**Setting the band gap of Si (P6_3/mmc) by thickness of a hydrogen-capped film with (0001) faces**

For Si (P6_3/mmc), the thickness of a hydrogen-capped film with (0001) faces is varied until the band gap equals 1.306 eV within 0.040 eV. Each run is a GLLB-SC calculation in GPAW 26.7.0. The geometries used here come from an earlier relaxation with PBE. Calculations can be carried out for 6.4, 9.5, 12.7 and 15.9 Å only, and at no other setting.

A first calculation at 6.4 Å returns 1.993 eV. The first run used an end setting of the range and the result was too high. Only settings on one side remain. The next run uses 12.7 Å, which gives 1.291 eV. The result meets the target of 1.306 eV within tolerance. The search ends after two runs.